## Solution: choosing one of the crystals of three elements by its minimum direct gap

I want to find, among 10 crystals of three elements, one with a minimum direct gap of 0.665 eV within 0.090 eV. Each candidate is calculated separately with LDA in CP2K 2026.2. The structures used here had already been relaxed with PBEsol. Below is the mean atomic mass of every candidate, known before the search.

\begin{tabular}{lrr}
\hline
candidate & structure & mean atomic mass (u) \\
\hline
Ag3AsS3 & R3c & 70.67 \\
CdSnO3 & R-3 & 55.82 \\
NaAgCl2 & P4/mmm & 50.44 \\
GaAlAs2 & Pmc2\_1 & 61.64 \\
ZnAl2O4 & spinel & 26.19 \\
Na3PS4 & I-43m & 28.52 \\
Na2Si2Se5 & Cmcm & 55.22 \\
ZnCd3Te4 & P3m1 & 114.13 \\
ScInN2 & P-3m1 & 46.95 \\
InTlS2 & R-3m & 95.83 \\
\hline
\end{tabular}

Earlier results for crystals of three elements show that those with a higher mean atomic mass mostly have a smaller minimum direct gap. I use this to choose the next candidate.

1. My first choice is Na3PS4, which gives 1.956 eV.
2. Too high. I move to a higher mean atomic mass and choose GaAlAs2 (61.64 u), which gives 0.892 eV.
3. A straight line through the last two results puts the target at a mean atomic mass of about 68.71 u. Of the crystals left, Ag3AsS3 comes nearest (70.67 u), and it gives 1.329 eV.
4. With Ag3AsS3 I went further from the target, contrary to the rule of thumb. The mean atomic mass alone does not decide the matter, and I go on. To bring the value down I need a higher mean atomic mass, so I calculate InTlS2 (95.83 u) and find 0.887 eV.
5. The straight line through the last two results crosses the target at a mean atomic mass of about 108.47 u. I therefore calculate ZnCd3Te4 (114.13 u), which gives 0.660 eV.

That matches the target of 0.665 eV within the tolerance, so I stop here.